The question is which of 10 crystals that contain aluminium has a minimum direct gap of 1.593 eV, within 0.100 eV. The minimum direct gap is calculated for one candidate at a time, with PBEsol in CP2K 2026.2. The table below gives the mean nearest-neighbour distance for each candidate. These values come from earlier calculations.

| candidate | structure | mean nearest-neighbour distance (Å) |
|---|---|---|
| LuAlO3 | P3m1 | 1.9425 |
| BaHfAl2O6 | P4/mmm | 1.9998 |
| BaTiAl2O6 | R32 | 1.9319 |
| YAl2GaO6 | R3 | 1.9352 |
| Al3GaO6 | R-3 | 1.8717 |
| Li2AlGaO4 | C2/m | 1.9844 |
| LaAlO3 | R-3c | 2.0261 |
| Al2InAsP2 | I-4m2 | 2.4365 |
| Al4GaP5 | I-4 | 2.3752 |
| Al3GaO6 | R3 | 1.8803 |

Earlier results for crystals that contain aluminium help here. In them, mean nearest-neighbour distance and minimum direct gap mostly move in opposite directions. The choice of candidate follows from this.

LuAlO3 is the first candidate. It gives a minimum direct gap of 2.520 eV. Since the result is too high, the next candidate has a larger mean nearest-neighbour distance. It is LaAlO3, whose mean nearest-neighbour distance is 2.0261 Å. The calculation gives 3.906 eV. The value for LaAlO3 went away from the target. This contradicts the rule of thumb. The mean nearest-neighbour distance is only part of the picture. The search goes on from here. Since the result is too high, the next candidate has a larger mean nearest-neighbour distance. It is Al4GaP5, whose mean nearest-neighbour distance is 2.3752 Å. The calculation gives 1.964 eV. The result is too high. The search moves to a larger mean nearest-neighbour distance. The next candidate is Al2InAsP2, at 2.4365 Å. It yields 1.575 eV. This crystal meets the target within the tolerance. No further candidates are needed.